The question is which of the 11 crystals of three elements reaches a band gap of 4.498 eV within 0.200 eV. Each candidate gets its own calculation with r2SCAN+D3(BJ) in VASP. All calculations start from structures relaxed with PBEsol.

The mean atomic mass of each candidate is already known:

```
candidate	structure	mean atomic mass (u)
LiLa5Si4	Amm2	81.4
GePb2C	R3m	124.8
In3AsP2	P3m1	80.2
MgCd3O4	Amm2	53.2
NdAuPb	P6_3mc	182.8
Rb3NaBr4	Pm-3m	74.9
Si2PbC3	P3m1	49.9
Si3GeO8	P321	23.7
SiGeO4	C2/m	27.5
ZnHg4Se5	R3m	126.3
In2CuSn	C2/m	103.0
```

The candidates are crystals of three elements. In earlier results for such crystals, a higher mean atomic mass mostly went with a smaller band gap. This rule guides the search.

The first candidate is GePb2C. Its band gap comes out at 0.000 eV. Since this falls short of the target, the search moves to a lower mean atomic mass. Si3GeO8 has 23.7 u and gives 4.606 eV. This crystal matches the target. The search ends after two runs.